The task is set for Nb6C5 (C2/m). At which biaxial strain in the (010) plane does its density come to 7.3 g/cm³, within 0.1 g/cm³? Calculations with PBEsol in VASP 6.6.1 are used to answer this. The runs are limited to 0, +1.5, +3 and +4.5 %.

The starting point is 0 %. There, 7.8 g/cm³ is found.

+3 % is chosen next. The reason is that the current value is too high and stretching a crystal usually lowers its density. The run at +3 % gives 7.5 g/cm³.

A straight line through the last two runs reaches the target at about +5.0 %. The nearest available setting is +4.5 %. It gives 7.3 g/cm³.

The target of 7.3 g/cm³ is therefore reached within the tolerance. The search stops here.